To find out at which biaxial strain in the (111) plane the maximum zone-centre phonon frequency without LO shift of Al3In (Cu3Au type) equals 237 cm⁻¹ within 1 cm⁻¹, a series of PBE runs was made in SIESTA. Keep in mind that results exist only at -1.5, -0.75, 0, +0.75 and +1.5 %.

At 0 %, the first result is 240 cm⁻¹. This is too high. A single run can't tell us which way to move, so the next run is at +0.75 %, giving 235 cm⁻¹. Between the neighbouring settings 0 % and +0.75 % the result passes the target of 237 cm⁻¹, but both miss it by more than the tolerance. So no setting fits. The closest one is +0.75 %, with 235 cm⁻¹, and a straight line between the two results crosses the target at about +0.45 %.